The question is which of 11 crystals of three elements has a minimum direct gap of 2.41 eV within 0.09 eV. To answer it, we calculate the minimum direct gap with r2SCAN in the unnamed code, taking the candidates one by one. The geometries entering these calculations come from a prior relaxation with PBEsol.

The mean atomic mass of each candidate is known beforehand and is listed below.

```json
[
  {"candidate": "Hf2TiO6 (Immm)", "mean atomic mass (u)": 56},
  {"candidate": "Li3SbO4 (I4/mmm)", "mean atomic mass (u)": 26},
  {"candidate": "In6AsP5 (P3m1)", "mean atomic mass (u)": 77},
  {"candidate": "Ge2Bi2Te5 (Cm)", "mean atomic mass (u)": 133},
  {"candidate": "Mg5Zn3S8 (R3m)", "mean atomic mass (u)": 36},
  {"candidate": "GaBiO3 (C2/m)", "mean atomic mass (u)": 65},
  {"candidate": "Mg4CdS5 (R3m)", "mean atomic mass (u)": 37},
  {"candidate": "Mg3ZnO4 (P4/mmm)", "mean atomic mass (u)": 25},
  {"candidate": "SnCO4 (C2/m)", "mean atomic mass (u)": 32},
  {"candidate": "TaNbO5 (C2/m)", "mean atomic mass (u)": 51},
  {"candidate": "SiGe3O8 (C2/m)", "mean atomic mass (u)": 31}
]
```

Within crystals of three elements, earlier results show that a smaller minimum direct gap is mostly found together with a higher mean atomic mass, and we let this guide the choice.

Beginning with Li3SbO4, we find a minimum direct gap of 2.92 eV. Since the result is too high, Mg4CdS5 comes next. Its mean atomic mass of 37 u is higher. The calculation gives 2.90 eV. This is too high, so a crystal with a higher mean atomic mass is chosen next: TaNbO5, with a mean atomic mass of 51 u. It gives 2.32 eV. The result lies close enough to the target of 2.41 eV, and this crystal is therefore the one sought.